Among 15 crystals of space group P4/mmm, which one has a volume per atom of 13.97 Å³, to within 2.00 Å³? Candidates are calculated one after the other with PBE in the unnamed code. The mean atomic mass is already known for each candidate and is listed in the following table.

```
candidate  mean atomic mass (u)
Ni2N                         44
H                             1
ZrHCl4                       39
Cs2SrBr4                     96
Sr5AlO2                      62
V2SO                         37
MgTl2Se2                    118
Sc5Al                        42
Cd4SeS3                      78
Ge2SbO3                      53
Rb                           85
Cd3HgO4                      75
Ca3Zr2N                      53
Na3Rh                        43
K2HfSe3                      82
```

The selection of candidates is guided by earlier results for crystals of space group P4/mmm, in which a higher mean atomic mass mostly goes with a larger volume per atom.

Sc5Al is taken as the first candidate. The calculated volume per atom is 22.99 Å³. As the result is too high, a candidate with a lower mean atomic mass is taken next. For V2SO (37 u), the calculation gives 12.69 Å³. This crystal meets the criterion, and no further candidates need to be examined.